**Setting the density of CoAg (R-3m) by adjusting the share of Ag replaced by Pd**

Problem: find the share of Ag replaced by Pd for which the density of CoAg (R-3m) is 10.62 g/cm³, within 0.03 g/cm³. Method: calculations with PBEsol, carried out in VASP. We are restricted to runs at 0, 25, 50, 75 and 100 %.

At 100 %, the first calculation gives 10.79 g/cm³. Next comes 75 %, which gives 10.63 g/cm³. It is chosen because the first run, made at the extreme setting, gave a value that was too high, so only settings on the opposite side are left to try. Since this value lies within the tolerance, no further run is needed.